The question here was which of the 16 crystals that contain nickel reaches a mean nearest-neighbour distance of 2.58 Å to within 0.01 Å. I used PBEsol in VASP and calculated the candidates one after the other.

The table below lists the mean atomic mass of each candidate, which was already known.

\begin{tabular}{lrr}
\hline
candidate & structure & mean atomic mass (u) \\
\hline
NiCuRh & Imm2 & 75.05 \\
MnNi3Pt2 & P4/mmm & 103.53 \\
NiIr2Mo2Si4 & P3m1 & 83.04 \\
CoNi2Cu & I-4m2 & 59.97 \\
Fe3Co2Ni & P2/m & 57.35 \\
HfFeCoNi & Pmm2 & 87.99 \\
CoNi2Cu & R3m & 59.97 \\
Ti3NiSi8 & Pm-3m & 35.58 \\
HfNi4AsP & Cmmm & 74.17 \\
NiRuSi2 & Pmc2\_1 & 53.98 \\
FeNi5Pt2 & P4/mmm & 92.43 \\
FeNi2W7 & Amm2 & 146.01 \\
Ni2AsBr & P-4m2 & 68.05 \\
Mn3Ni3Sn2 & Amm2 & 72.29 \\
CoNiSi4 & P4/mmm & 38.33 \\
Mn2Fe3Ni7 & Fmmm & 57.36 \\
\hline
\end{tabular}

Since earlier results for crystals that contain nickel show that a higher mean atomic mass mostly means a larger mean nearest-neighbour distance, I used the mean atomic mass to decide where to look next.

For NiRuSi2, the first candidate, I got a mean nearest-neighbour distance of 2.33 Å. The value was too low. I therefore picked MnNi3Pt2, with a higher mean atomic mass of 103.53 u, and got 2.54 Å. To bring the result up, I went to FeNi2W7, which has a higher mean atomic mass (146.01 u). Its result was 2.58 Å. This crystal matches the target of 2.58 Å within the tolerance, which ended my search.